The mean nearest-neighbour distance of TaW2N3 (P-6m2) as a function of strain along [0001] under uniaxial stress

At which strain along [0001] under uniaxial stress does the mean nearest-neighbour distance of TaW2N3 (P-6m2) reach 2.194 Å, within 0.001 Å? We answered this with calculations using PBEsol in VASP. The available runs are restricted to -1, 0, +1 and +2 %, and intermediate settings were not computed.

We started at 0 %, which gives 2.183 Å. Given that stretching a crystal usually moves its atoms apart, a value that is too low points toward +2 %, and the run there gave 2.194 Å. The target, 2.194 Å, is thus reached within the tolerance after two runs, and the search ends.